### Searching over the pressure for a target lattice parameter c in InBiS2 (P-6m2)

This section shows how the pressure needed for a lattice parameter c of 8.83 Å in InBiS2 (P-6m2) can be found by calculation. We accept a deviation of 0.01 Å and use AM05 in VASP 6.6.1. In the present case, a calculation can be run at 0, 1.5, 3 and 6 GPa only.

A first calculation is made at 3 GPa. The result is 8.74 Å. Our result is too low, and we use what is known to decide the next step. As pressure usually shortens the lattice parameters, the appropriate setting is 0 GPa. With it we obtain 8.82 Å. The result meets the target of 8.83 Å within the tolerance, and no further runs are needed.